For Sc2InN3 (I4/mmm), the volume per atom depends on the strain along [110] under uniaxial stress. The aim is a volume per atom of 11.94 Å³, within 0.01 Å³. We calculate it with r2SCAN in VASP. Only the settings -0.75, 0, +0.75 and +1.5 % can be computed. Values between them are not available.

We begin at 0 %. The result is 11.90 Å³. The current value is too low. We recall that stretching a crystal usually gives it more volume. This points to +1.5 % as the next setting, and the calculation gives 11.99 Å³. A straight line through the two latest results suggests about +0.67 %. Since +0.75 % is the nearest setting, we run there. It gives 11.94 Å³. The result is close enough to 11.94 Å³. The search is complete after three runs.